# Tuning the pressure to reach a chosen volume per atom in SiGeP2 (P3m1)

Take SiGeP2 (P3m1). We change its pressure until the volume per atom is 21.7 Å³, within 0.1 Å³. The calculations are LDA, done in VASP 6.6.1. The catch is that runs exist for 0, 0.5, 1 and 2 GPa and for nothing in between.

We start at 0 GPa. The result is 22.5 Å³.
The value came out too high. What we know is that pressure lowers the volume per atom. So 0.5 GPa is the sensible next step. It gives 22.1 Å³.
A linear estimate from the last two points puts the target near 1.00 GPa. We run at 1 GPa, the closest available setting. That gives 21.7 Å³.
That result falls inside the tolerance. The search ends here, with three runs in total.